**Selection among crystals that contain ruthenium by mean nearest-neighbour distance**

This section searches 9 crystals that contain ruthenium for a mean nearest-neighbour distance of 2.6011 Å within 0.0100 Å, calculating one candidate after another with PBEsol+SOC in VASP. The following table gives the known mean atomic mass of all candidates.

| candidate | structure | mean atomic mass (u) |
|---|---|---|
| CuRu | WC type | 82.31 |
| LiIn2Ru | Heusler | 84.41 |
| LiY2Ru | Heusler | 71.46 |
| HfRu | CsCl type | 139.78 |
| LiRuPb2 | Heusler | 130.60 |
| ScRu | CsCl type | 73.01 |
| LiGa2Ru | Heusler | 61.86 |
| TiRu | CsCl type | 74.47 |
| RuSi | CsCl type | 64.58 |

Among crystals that contain ruthenium, a higher mean atomic mass has in earlier results mostly gone with a larger mean nearest-neighbour distance. The choice of candidates follows this rule.

ScRu is calculated first. Its mean nearest-neighbour distance is 2.7445 Å. Too high. Next: LiGa2Ru, with a lower mean atomic mass (61.86 u). Result: 2.5926 Å. The target of 2.6011 Å is met by LiGa2Ru, at 2.5926 Å, after two runs.